**A crystal with a given ionisation energy among films that contain antimony**

Which of 12 films that contain antimony has an ionisation energy of 5.02 eV, within 0.03 eV? The ionisation energy is calculated with PBE in Quantum ESPRESSO, one candidate at a time.

From earlier calculations, the candidates have the following band gaps:

| candidate | crystal structure | film | band gap (eV) |
|---|---|---|---|
| Al2InSb3(11-20) | P3m1 | 6.7 Å | 0.179 |
| Al3In3Sb2AsP3(10-10) | P31m | 12.6 Å | 0.672 |
| AlGa3Sb2As2(11-20) | P3m1 | 8.4 Å | 1.057 |
| CdSbS2Cl(001) | Pnma | 12.8 Å | 0.923 |
| Li2NbSbO6(11-20) | R-3 | 7.8 Å | 2.053 |
| Al2Ga3Sb2As3(100) | I-4m2 | 4.2 Å | 1.012 |
| Ga2In3Sb2As3(11-20) | R3m | 4.4 Å | 1.294 |
| Ga5SbAs4(11-20) | R3m | 8.3 Å | 0.944 |
| AlGa2SbAs2(11-20) | P3m1 | 4.2 Å | 1.488 |
| GaInSbAs(11-20) | P3m1 | 8.7 Å | 0.960 |
| GaInSb2(11-20) | P3m1 | 6.8 Å | 0.570 |
| Al3Ga2Sb4As(100) | Imm2 | 4.3 Å | 0.813 |

For films that contain antimony, earlier results link band gap and ionisation energy: where the band gap is larger, the ionisation energy is mostly higher. This trend guides the choice. The first candidate is Ga5SbAs4(11-20), with an ionisation energy of 4.85 eV. Too low, so we move to a larger band gap. For AlGa3Sb2As2(11-20), with 1.057 eV, the result is 4.97 eV. Below the target: the next choice is Ga2In3Sb2As3(11-20), with a larger band gap of 1.294 eV, giving 5.04 eV. That meets the tolerance. The search ends here after three runs.